Reaching a target reflectance at 589 nm in Cu2HgSnSe4 (I-42m) by varying the biaxial strain in the (001) plane

Goal: a reflectance at 589 nm of 26.67 % for Cu2HgSnSe4 (I-42m), within 0.10 %, by choosing the biaxial strain in the (001) plane. Method: r2SCAN, run in VASP 6.6.1. Only the settings -1.2, 0, +1.2 and +2.4 % are open to us.

At 0 %, the first run yields 28.91 %. The value lies above the target. One point does not fix the direction. So we try -1.2 % next, which gives 28.96 %. The last step made things worse. Going to +2.4 % instead, on the other side, gives 26.64 %. That result is close enough to the target of 26.67 %. The search stops here. Interpolation gives about +2.37 % as the setting for exactly 26.67 %.

The runs above are summarized in the table below. They appear in the order in which they were made.

```
strain (%)	reflectance at 589 nm (%)
0	28.91
-1.2	28.96
2.4	26.64
```